Which of the crystals of three elements has the wanted Debye temperature

Here 15 crystals of three elements are searched for a Debye temperature of 258 K, within 20 K. PBEsol runs in VASP 6.6.1 take them one after another.

The volume per atom of every candidate is known from earlier calculations and listed below.

```
candidate  structure  volume per atom (Å³)
Hg3Se2S        I-4m2                27.818
KNaI2           R-3m                37.655
Ga2IrRu      Heusler                13.515
Sc3GaN4       P4/mmm                10.835
Zn6Se5S         P3m1                21.880
CoRu2W        P4/mmm                13.055
NbW2Mo          P4mm                15.997
K4PdPt          R-3m                36.216
Ge2TeSe          R3m                23.997
TaCo2Ir       P4/mmm                12.692
In2CdS4       spinel                22.847
MgHf2O5         Cmcm                13.065
La3ScP4        Pm-3m                24.829
NaLiH2        P4/mmm                11.095
TaAg2Pt2          Cm                15.847
```

In earlier results on crystals of three elements, volumes per atom and Debye temperatures mostly move in opposite directions: a larger volume per atom, a lower Debye temperature. That guides the choice.

A first run on NbW2Mo returns a Debye temperature of 385 K. To bring the value down, the next candidate has a larger volume per atom: Zn6Se5S (21.880 Å³). It returns 281 K. The last two points suggest, on a straight line, a volume per atom of about 23.181 Å³. With 22.847 Å³, In2CdS4 is the closest remaining choice, giving 256 K. The search ends here, after three runs. This crystal is the one sought.